### Screening crystals of space group P-4m2 for a target mean nearest-neighbour distance

Task: find which of 14 crystals of space group P-4m2 has a mean nearest-neighbour distance of 2.51 Å, within 0.03 Å. The mean nearest-neighbour distance is calculated for one candidate at a time, with PBE in VASP. For every candidate, the mean atomic mass is known in advance. It is given below.

```
candidate       mean atomic mass (u)
Ga3AlAs4                          67
ZrHf2TiO8                         52
ZrTa2SiO8                         51
HfV3O8                            38
TiAl2GaSb2As2                     71
MnFeNi4Pt2                        92
PtIrMo6                          120
Al2GaInN4                         37
HfNb2SnO8                         51
TiFeNi3Pt3                       108
BaNa2Sr3Li2H12                    24
Tl2Cd2I3Cl3                      112
Zn3CdTe2Se2                       90
VCo2MoSi2                         53
```

Earlier results on crystals of space group P-4m2 are used here. In that group, the mean nearest-neighbour distance is mostly larger where the mean atomic mass is higher.

We start with HfV3O8. Result: 1.92 Å. Too low. We choose MnFeNi4Pt2, with a higher mean atomic mass of 92 u. It gives 2.60 Å. The last two results, on a straight line, point to a mean atomic mass of about 85 u. Zn3CdTe2Se2 (90 u) is nearest and gives 2.60 Å. Too high. We choose TiAl2GaSb2As2, with a lower mean atomic mass of 71 u. It gives 2.58 Å. The result is above target. We move to a lower mean atomic mass and pick Ga3AlAs4 (67 u). Result: 2.49 Å. The target was 2.51 Å. This crystal meets it, so the search stops.